### Step by step: setting the mean nearest-neighbour distance of MnCrSe2 (P-3m1) with the pressure

At which pressure does the mean nearest-neighbour distance of MnCrSe2 (P-3m1) reach 2.67 Å? We allow a tolerance of 0.01 Å and find the answer with MACE-MPA-0 calculations in MACE. It helps to know from the start that runs are possible only at 0, 2.5, 5 and 10 GPa and at no setting in between.

As a starting point we choose 5 GPa, and the calculation gives 2.60 Å. Let us use what we know from physics. The current value is too low, and pressure usually brings the atoms closer together. That points us toward 0 GPa, and the calculation gives 2.67 Å. We have reached 2.67 Å within the tolerance, and the search ends here.